### Finding the biaxial strain in the (0001) plane that gives GaIn3Se2S2 (P3m1) a chosen minimum direct gap

This section looks for the biaxial strain in the (0001) plane at which GaIn3Se2S2 (P3m1) has a minimum direct gap of 0.653 eV. A deviation of 0.030 eV is allowed. The calculations use PBEsol+D3(BJ) in GPAW. Before these calculations, all structures were relaxed with PBE+D3(BJ). Results can be computed for -3, -2, -1 and 0 %, but not for any other setting.

A first run is made at 0 %. It gives 0.482 eV.

The first result, taken at the outermost setting, was under the target. The search can only move one way from there, so -1 % followed, giving 0.664 eV.

The target of 0.653 eV is met within the tolerance. The search took two runs.